At which biaxial strain in the (100) plane does the mean nearest-neighbour distance of CuSbS2 (Pnma) come to 2.322 Å, within 0.001 Å? I answered this with calculations using r2SCAN in the unnamed code. Only -2.4, -1.2, 0, +1.2 and +2.4 % can be used as settings.

The first run, at 0 %, gives 2.328 Å.

I found the value to be too high. As stretching a crystal usually moves its atoms apart, the next setting to try was -1.2 %, and it gave 2.322 Å. This falls within the tolerance, which ends the search after two runs.